The biaxial strain in the (001) plane at which the minimum direct gap of ZnCdTeSe (Pmm2) reaches 0.750 eV, within 0.004 eV, is sought by calculations with PBE in FLEUR MaX-R8.1. The geometries were taken from an earlier relaxation with LDA. Calculations are available for -2, -1, 0, +1 and +2 % only.

At 0 %, the first run yields 0.741 eV. As the result is too low and its dependence on the setting is not yet known, -1 % is tried as a second point. It yields 0.717 eV.

The last step went the wrong way, so +1 %, on the other side, is tried next. It gives 0.761 eV. Neither 0 % nor +1 %, adjacent among the available settings, gives a result within the tolerance, although the target of 0.750 eV lies between them. The closest result, 0.741 eV, is obtained for 0 %. The target would be reached at about +0.5 % on a linear estimate.